At which strain along [010] under uniaxial stress does the minimum direct gap of ScB7N8 (Cm) reach 1.704 eV, within 0.030 eV? We answer this with PBE+D3(BJ) calculations in GPAW. Only the settings 0, +1, +2 and +3 % are available for runs.

The first run, at 0 %, gives 1.064 eV.

The first result, taken at an end of the range, was too low. This leaves only one direction open. Running with +1 % gives 1.288 eV.

The last two runs define a line that meets the target near +2.9 %. Running at +3 %, the nearest setting, gives 1.696 eV.

This falls within the tolerance. The search is complete after three runs.